Calculations with r2SCAN, done in GPAW 26.7.0, are used to find the pressure at which the minimum direct gap of TaNb2VO10 (Pm) comes to 1.685 eV, within a tolerance of 0.006 eV. For reference, the available settings are 0, 1.5, 3, 4.5 and 6 GPa, and no others.

We begin at 1.5 GPa, which gives 1.579 eV.

The first value falls short of the target. A second run at 0 GPa shows the direction of change and gives 1.555 eV.

Since the change went away from the target, the next setting is 4.5 GPa, in the other direction. It yields 1.632 eV.

A linear estimate from the last two runs puts the target near 7.6 GPa. The closest setting that can be used is 6 GPa, and it gives 1.682 eV.

The value is now close enough to 1.685 eV, and the search ends after four runs.